The search covers 9 crystals of space group Cm. Goal: a minimum direct gap of 2.46 eV, within 0.08 eV. Each candidate is run separately with PBEsol in VASP. Candidates and their volume per atom, from earlier calculations:

```json
[
  {"candidate": "MgZnCd2Se4", "volume per atom (Å³)": 26.3},
  {"candidate": "Al2GaIn3As3P3", "volume per atom (Å³)": 24.1},
  {"candidate": "ScInO3", "volume per atom (Å³)": 12.6},
  {"candidate": "MgCd2HgSe4", "volume per atom (Å³)": 27.9},
  {"candidate": "Zn3Cd4Te6Se", "volume per atom (Å³)": 30.5},
  {"candidate": "Al5AsP4", "volume per atom (Å³)": 20.9},
  {"candidate": "Sc3Al2BN6", "volume per atom (Å³)": 12.0},
  {"candidate": "Cs2IBrO6", "volume per atom (Å³)": 19.6},
  {"candidate": "Sc2Cd3SnO8", "volume per atom (Å³)": 13.8}
]
```

Among crystals of space group Cm, those with a larger volume per atom mostly have a smaller minimum direct gap, according to earlier results. The choice follows that.

First up: Al5AsP4. Result: 1.66 eV. Below target, so Sc2Cd3SnO8 is chosen for its smaller volume per atom of 13.8 Å³. It yields 1.20 eV. The result for Sc2Cd3SnO8 moved away from the target, against the rule of thumb. Volume per atom is not all that counts. To bring the value up, the next candidate has a smaller volume per atom: Sc3Al2BN6 (12.0 Å³). It returns 2.43 eV. Done in three runs: this crystal is the one that was looked for.